Which of 12 crystals of three elements has an effective electron mass of 0.27 mₑ, within 0.02 mₑ? We calculate the effective electron mass for one candidate at a time, with revTPSS in VASP 6.6.1. For each candidate, earlier calculations provide the band gap. We list these values below.

| candidate | band gap (eV) |
|---|---|
| Al5As4P (R3m) | 1.400 |
| KMgBi (P4/nmm) | 0.551 |
| Sr3SbAs (Pm-3m) | 0.330 |
| LuAgS2 (R-3m) | 1.819 |
| ZnCdTe2 (P-4m2) | 1.083 |
| BaTiO3 (Amm2) | 1.887 |
| Sc2CdS4 (spinel) | 1.061 |
| Mg4TeSe3 (R3m) | 1.809 |
| PbZrO3 (cubic perovskite) | 2.361 |
| Si2SnO6 (C2) | 3.370 |
| NbTl3Se4 (I-43m) | 1.973 |
| CaZn2As2 (P-3m1) | 0.610 |

Earlier data on crystals of three elements show a trend. Those with a larger band gap mostly also have a larger effective electron mass. We let this trend guide the search.

First we calculate Si2SnO6. We get 0.58 mₑ.

Too high. PbZrO3 has a smaller band gap, 2.361 eV. Its result is 0.26 mₑ.

This crystal fits the target of 0.27 mₑ. We end the search here.